Calculations with PBE in the unnamed code were used to find the thickness of a film with (001) faces that brought the ionisation energy of Mg2ZnO3 (Immm) to 4.391 eV, within 0.002 eV. Only the settings 4.5, 9.1, 13.6 and 18.2 Å were available for runs.

Run 1 was made at 4.5 Å and gave 3.908 eV. The result of the first run, made at an end of the range of settings, was too low. That left only the settings on one side. 9.1 Å was tried next and gave 4.385 eV. Still short of the target after a step in the right direction, so the setting was moved on to 18.2 Å. Result: 4.392 eV. That met the target within the tolerance. The search was closed after three runs.